Which of the crystals of space group R-3 has the wanted band gap

The aim was to find, among 12 crystals of space group R-3, one whose band gap is 1.31 eV to within 0.20 eV, calculating candidates one after another with optB88-vdW in VASP. Before the calculations, the structures were relaxed with a different method, PBEsol.

For each candidate the mean atomic mass was known beforehand, as the table shows.

```
candidate  mean atomic mass (u)
MgSnO3                       38
Mn3RuSe8                     75
Ga2O3                        37
Mn3RuTe8                    107
Cu2IrReN6                    59
NiMo6Se8                     84
ScGaO3                       33
CaSnO3                       41
Sc2O3                        28
ZnSnO3                       46
MnMo6Se8                     84
Li2TaNbO6                    38
```

In earlier results for crystals of space group R-3, the band gap was mostly smaller where the mean atomic mass was higher. The search uses this as a guide.

We started with CaSnO3, which gives 3.16 eV. The value is above the target, and the next candidate therefore has a higher mean atomic mass. For Mn3RuSe8, with 75 u, the result is 0.00 eV. A straight line through the last two results puts the target at a mean atomic mass of about 61 u. Of the remaining candidates, Cu2IrReN6 (59 u) comes nearest, and it gives 0.00 eV. The result is under the target, so the next choice was ZnSnO3, with its lower mean atomic mass of 46 u. It gives 1.54 eV. Taken together, the results so far and the rule guiding the search place the wanted crystal at a mean atomic mass between 46 u and 59 u, but none of the remaining untried candidates falls in that range. The closest result was that of ZnSnO3, at 1.54 eV, so the search ends here after four runs without a match.